A crystal with a chosen Young's modulus among crystals that contain boron

Using PBE in VASP, the Young's modulus was calculated for one candidate at a time, to find which of 9 crystals that contain boron reaches 240.4 GPa, within 10.0 GPa. Below, each candidate is listed with its volume per atom as found in earlier calculations.

| candidate | structure | volume per atom (Å³) |
|---|---|---|
| B6AsP2N3 | P31m | 9.178 |
| B6Sb3AsP2 | P31m | 15.350 |
| B3SbP2 | Imm2 | 13.654 |
| B2AsN | P-4m2 | 9.674 |
| Li2AlBS4 | I-4 | 17.559 |
| LaScB2O6 | R-3 | 12.068 |
| BaZn2B2 | I4/mmm | 17.358 |
| GaBPN | P3m1 | 12.024 |
| InBP2 | P-4m2 | 18.070 |

Among crystals that contain boron, a larger volume per atom has mostly gone with a lower Young's modulus in earlier results, and the search uses this.

The first candidate is InBP2, whose Young's modulus comes out at 138.1 GPa. The result lies below the target. We therefore moved to a smaller volume per atom and tried B6Sb3AsP2 (15.350 Å³), which gives 243.5 GPa. That matches the target of 240.4 GPa, and the search ends with this crystal.